At which biaxial strain in its plane does the mean nearest-neighbour distance of VSnSe4 (single layer) reach 2.566 Å, within 0.001 Å? We answer this with PET-OMat-S calculations in UPET. Only -0.75, 0, +0.75 and +1.5 % can be chosen as settings for a run.

We begin with 0 %, which gives 2.560 Å.
So far the result is too low. We know that stretching a crystal usually moves its atoms apart, and this tells us which side to move to. The next setting is +0.75 %, and it gives 2.563 Å.
Fitting a straight line through the last two results gives about +1.50 %. The next run is at +1.5 %, as close as we can get, and it gives 2.566 Å.
Since this lies within the tolerance, we stop here.